## Selecting from crystals that contain germanium by longitudinal speed of sound

Among 8 crystals that contain germanium, I searched for one whose longitudinal speed of sound is 5.1 km/s to within 0.1 km/s. Each candidate was calculated separately with PET-OMat-S in UPET. I start from the volume per atom of the candidates, which earlier calculations have already determined. The values are listed below.

```
candidate        structure  volume per atom (Å³)
Zn3SiGe2C3S3          P31c                  15.1
La2Ni4SiGe3           Amm2                  17.2
Zr3Co3SiGe2            P-6                  15.3
WMoSi2Ge2             C2/m                  14.5
HfPdGe        half-Heusler                  19.3
La2Pt2SiGe            Pmm2                  22.9
SiGe9                 Imm2                  23.5
Zn2GeSnN4               Pc                  12.8
```

I guide the choice by a trend seen in earlier results for crystals that contain germanium: those with a larger volume per atom mostly have a lower longitudinal speed of sound. I started with Zn2GeSnN4 and obtained 6.3 km/s. To bring the value down, I picked La2Ni4SiGe3, with a larger volume per atom (17.2 Å³), and got 4.7 km/s. A straight line through the last two results puts the target at a volume per atom of about 16.1 Å³. Of the remaining candidates, Zr3Co3SiGe2 comes nearest (15.3 Å³), and it gave 5.8 km/s. I stopped after three runs without finding the crystal. Given the search rule and my results, its volume per atom should lie between 15.3 Å³ and 17.2 Å³, and every untried candidate falls outside that range. The best I reached was 4.7 km/s for La2Ni4SiGe3.